The task is to find which of 11 crystals of three elements reaches a refractive index of 2.40 ±0.02. Candidates are run one by one with r2SCAN in the unnamed code.

Earlier calculations give the minimum direct gap of each candidate:

| candidate | structure | minimum direct gap (eV) |
|---|---|---|
| Li2SiO3 | Cmc2_1 | 6.37 |
| MgTiO3 | R3c | 4.06 |
| Si3Ge3N8 | Pm | 3.94 |
| ThCN | C2/m | 2.18 |
| Na3NbSe4 | I-43m | 1.58 |
| ZnCd3S4 | P-43m | 1.74 |
| Zn2SeS | Pmn2_1 | 2.15 |
| BeCd4Se5 | I-4 | 1.49 |
| Sc3Al5N8 | Pm | 3.98 |
| AlBN2 | Pmc2_1 | 5.23 |
| VAg3O4 | C2/c | 1.48 |

The choice uses a trend from earlier results for crystals of three elements: where the minimum direct gap is larger, the refractive index is mostly lower.

1. First up: AlBN2, giving 2.12.
2. As the value fell short of the target, Si3Ge3N8, whose minimum direct gap is smaller at 3.94 eV, was calculated next and gave 2.09.
3. The result of Si3Ge3N8 moved away from the target, so the minimum direct gap is only part of the picture. As the value fell short of the target, Zn2SeS, whose minimum direct gap is smaller at 2.15 eV, was calculated next and gave 2.42.

It matches 2.40, which ends the search after three runs.